Screening films with (10-10) faces that contain phosphorus for a given surface energy

Which of 12 films with (10-10) faces that contain phosphorus has a surface energy of 0.40 J/m², within 0.04 J/m²? The surface energy is calculated with PBE in the unnamed code, one candidate at a time. Earlier calculations give the mean nearest-neighbour distance of each candidate:

```
candidate             crystal structure    film  mean nearest-neighbour distance (Å)
LiMgP(10-10)                      P-62m  22.7 Å                                 2.55
NiMoP2(10-10)                  P6_3/mmc   5.8 Å                                 2.30
Ga6Sb3AsP2(10-10)                  P31m  12.5 Å                                 2.46
Al6As5P(10-10)                     P31m   6.0 Å                                 2.43
AlP(10-10)                     wurtzite   6.7 Å                                 2.32
AlGa2In3As3P3(10-10)               P31m  12.3 Å                                 2.46
GaP(10-10)                     wurtzite  16.8 Å                                 2.35
Al3In3Sb2AsP3(10-10)               P31m   6.3 Å                                 2.50
Ga5InAs3P3(10-10)                  P31m   6.0 Å                                 2.40
In6Sb3AsP2(10-10)                  P31m   6.7 Å                                 2.65
In6SbAs2P3(10-10)                  P31m  13.0 Å                                 2.60
MoP(10-10)                    NiAs type  14.0 Å                                 2.41
```

Among films with (10-10) faces that contain phosphorus, a larger mean nearest-neighbour distance has mostly gone with a lower surface energy in earlier results. The search uses this as a guide. The first candidate is LiMgP(10-10). Its surface energy comes out as 0.87 J/m². The result exceeds the target. Next comes In6Sb3AsP2(10-10), whose mean nearest-neighbour distance is larger at 2.65 Å. Result: 0.35 J/m². A straight line through the last two results puts the target at a mean nearest-neighbour distance of about 2.64 Å. Of the remaining candidates, In6SbAs2P3(10-10) comes nearest (2.60 Å) and gives 0.40 J/m². The crystal meets the criterion, so no further candidate is needed. Total: three runs.